The goal is to find, among 13 crystals of three elements, a crystal whose band gap is 3.91 eV to within 0.30 eV. The band gap was computed with G0W0@PBEsol in VASP, candidate by candidate. The structures themselves come from an earlier relaxation with PBEsol, not with the method used here. For each candidate, the mean atomic mass is already available:

| candidate | structure | mean atomic mass (u) |
|---|---|---|
| AlBO3 | R-3c | 17 |
| Cd2HgF6 | P-3m1 | 60 |
| FeSbI | Pmn2_1 | 102 |
| TiCoSb | half-Heusler | 76 |
| KNbO3 | cubic perovskite | 36 |
| Ca2ZnAs2 | I4/mmm | 59 |
| Li3PO4 | Pmn2_1 | 14 |
| LaScO3 | cubic perovskite | 46 |
| RbMgF3 | cubic perovskite | 33 |
| GaAl3N4 | Pm-3m | 26 |
| ZrHfO4 | I4_1/a | 56 |
| GaIn3P4 | P-43m | 67 |
| Sc2InN3 | P-3m1 | 41 |

Looking at earlier results for crystals of three elements, those with a higher mean atomic mass tend to have a smaller band gap. I used that to pick candidates.

I started with AlBO3, which gives 8.57 eV. Since the result is above the target, I picked a crystal with a higher mean atomic mass, LaScO3 with 46 u, and got 3.96 eV. This one meets the target of 3.91 eV, so the search ends here after two runs.